At which share of Sr replaced by Ba does the lattice parameter b of Sr2SnO4 (Cmce) come to 13.031 Å, within 0.040 Å? We answer this with calculations using PBEsol in VASP 6.6.1. The setup permits runs at 0, 25, 50, 75 and 100 %. No intermediate or further settings enter the calculation.

The first run, at 25 %, gives 12.628 Å. Too low. A single run gives no direction, so we add a run at 75 %, which yields 13.007 Å. The value falls within the tolerance. We stop the search.